Among 14 crystals that contain iron, which one reaches a density of 7.0 g/cm³, within 0.4 g/cm³? We calculate the density with r2SCAN in the unnamed code, candidate by candidate. We already know the mean atomic mass of every candidate. It is listed below:

```
candidate   structure  mean atomic mass (u)
RbFe2        fluorite                 65.72
FeBr3       ReO3 type                 73.89
FePtH          P4/mmm                 83.98
FePt           P4/mmm                125.46
FeAs        CsCl type                 65.38
FeSi2          P4/mmm                 37.34
FeO         rock salt                 35.92
FeP         rock salt                 43.41
Fe2Si           P-3m1                 46.59
FeNi3      Cu3Au type                 57.98
FeAu             R-3m                126.41
FeSi            P2_13                 41.97
FePt        CsCl type                125.46
AlFe           P4/mmm                 41.41
```

We know something from earlier results. In crystals that contain iron, the density is mostly higher when the mean atomic mass is higher. The search uses this.

The search begins with FeO, which gives 6.1 g/cm³. Below the target, so we move to a higher mean atomic mass. FeSi (41.97 u) yields 6.4 g/cm³. Drawing a straight line through the last two results gives about 54.07 u for the mean atomic mass. Of those left, FeNi3 (57.98 u) is nearest: 8.9 g/cm³. The linear estimate from the last two results is a mean atomic mass of about 45.81 u. Among the remaining candidates, Fe2Si is nearest, with 46.59 u. The result is 7.3 g/cm³. The target was 7.0 g/cm³. This crystal meets it, so the search stops here.